This entry follows a search through 9 crystals of space group P3m1 for a Fermi velocity of 5.5 ×10⁵ m/s, within 0.2 ×10⁵ m/s. Each candidate is calculated in turn with WC, using SIESTA 5.4.2.

From earlier calculations, the candidates have the following values of mean nearest-neighbour distance:

| candidate | mean nearest-neighbour distance (Å) |
|---|---|
| TaWN | 2.14 |
| InCuAg2 | 2.76 |
| TiWN | 2.08 |
| NbVC | 2.08 |
| NbWC | 2.14 |
| HfTiCN | 2.19 |
| Si2GeC | 2.05 |
| InAuPdSb | 2.76 |
| ZrWN | 2.16 |

In earlier results for crystals of space group P3m1, the ones with a larger mean nearest-neighbour distance have mostly had a higher Fermi velocity too. We use this to pick the next candidate.

A first calculation for TaWN gives a Fermi velocity of 6.4 ×10⁵ m/s. That is too high, so next comes a crystal with a smaller mean nearest-neighbour distance: Si2GeC, at 2.05 Å. It gives 5.4 ×10⁵ m/s. This crystal is the one we were after, and the search ends.